Goal: find the pressure at which Ir (fcc) has a mean nearest-neighbour distance of 2.7351 Å, within 0.0006 Å. We use PBE calculations in VASP 6.6.1. Values are available at 0, 1.5, 3 and 4.5 GPa. Other settings have no entries.

Run 1 is at 0 GPa. The result is 2.7389 Å.

The current value is too high. The next setting is 3 GPa, because pressure usually brings the atoms closer together. The result is 2.7313 Å.

A straight line through the last two runs reaches the target at about 1.5 GPa. The nearest available setting is 1.5 GPa. It gives 2.7351 Å.

The target is met within the tolerance. The search ends after three runs.